## Selecting from crystals of space group I222 a crystal with a wanted formation energy

Task: search 9 crystals of space group I222 for a formation energy of -0.4746 eV/atom within 0.0300 eV/atom, running r2SCAN in GPAW 26.7.0 for one candidate at a time. Each candidate's mean atomic mass is available from the start:

| candidate | mean atomic mass (u) |
|---|---|
| GaInTe2 | 109.94 |
| AlGaIn2Se4 | 80.28 |
| GaInS2 | 62.17 |
| ZrHf4GeO12 | 59.43 |
| GaInSe2 | 85.62 |
| Na4ZnCdS4 | 39.80 |
| HfTa4NbSi12 | 74.01 |
| GaTlS2 | 84.56 |
| InTlS2 | 95.83 |

Earlier results for crystals of space group I222 show mean atomic mass and formation energy mostly rising together: a higher mean atomic mass, a higher formation energy. The next candidate is chosen accordingly. Calculating GaTlS2 first yields a formation energy of -0.4417 eV/atom. Since the value is too high, AlGaIn2Se4 follows, its mean atomic mass being lower at 80.28 u. It yields -0.4250 eV/atom. With AlGaIn2Se4, the result departs from the target despite the rule of thumb. Mean atomic mass is therefore not everything, and we proceed. To bring the value down, we choose a lower mean atomic mass. HfTa4NbSi12 has 74.01 u and gives -0.4704 eV/atom. This crystal meets the tolerance and ends the search.